Which of 12 crystals of space group P4/mmm has a bulk modulus of 106.59 GPa, within 7.00 GPa? To find out, I calculated the bulk modulus with SevenNet-l3i5 in SevenNet for one candidate after another.

The table below lists the mean nearest-neighbour distance of each candidate, taken from earlier calculations.

| candidate | mean nearest-neighbour distance (Å) |
|---|---|
| FeCo6Pt | 2.47 |
| Mn2ZnPt | 2.67 |
| NaLaTi2O6 | 2.10 |
| MnCo3 | 2.41 |
| NaLaSi2O6 | 1.95 |
| Ba2ScSbO6 | 2.20 |
| Sr2TaFeO6 | 2.13 |
| TiAlBi2O6 | 2.07 |
| Mg4Te2SeS | 2.75 |
| Sr2SbCl | 3.04 |
| LiCuCl2 | 2.52 |
| Sr2ZrPbO6 | 2.28 |

Among crystals of space group P4/mmm, the earlier calculations mostly pair a larger mean nearest-neighbour distance with a lower bulk modulus. I applied this rule only to crystals of space group P4/mmm when choosing the next candidate.

I started with Ba2ScSbO6, whose bulk modulus came out as 122.20 GPa.

Too high. I picked Sr2ZrPbO6 next, with a larger mean nearest-neighbour distance of 2.28 Å, and obtained 132.14 GPa.

Against the rule of thumb, Sr2ZrPbO6 took the value further from the target. The mean nearest-neighbour distance evidently does not decide everything, but I continued the search. Since the result was too high, the next candidate needed a larger mean nearest-neighbour distance. I chose MnCo3, with 2.41 Å, and got 472.78 GPa.

MnCo3 did not follow the rule of thumb: its result moved away from the target. So the mean nearest-neighbour distance is only part of the picture, and the search continued. To bring the value down, I turned to a crystal with a larger mean nearest-neighbour distance. That was Mg4Te2SeS, at 2.75 Å, which gave 50.71 GPa.

From a linear estimate through the last two results, the target lies near a mean nearest-neighbour distance of 2.70 Å. The closest remaining candidate is Mn2ZnPt, at 2.67 Å. It gave 107.60 GPa.

With this result within the tolerance, the search is over after five runs, and this is the crystal I was after.